Calculations with PET-OMat-S+D3(BJ) in UPET are used to find the share of In replaced by Al at which the lattice parameter c of GaInN2 (R-3m) equals 15.52 Å to within 0.06 Å. Only 0, 25, 75 and 100 % are available as settings for the runs.

The initial calculation is made at 75 % and returns 14.65 Å.

Since the value is too low and one run does not show the trend, the next run is at 0 %. Result: 15.50 Å.

That meets the target of 15.52 Å within the set tolerance, so no further runs are needed.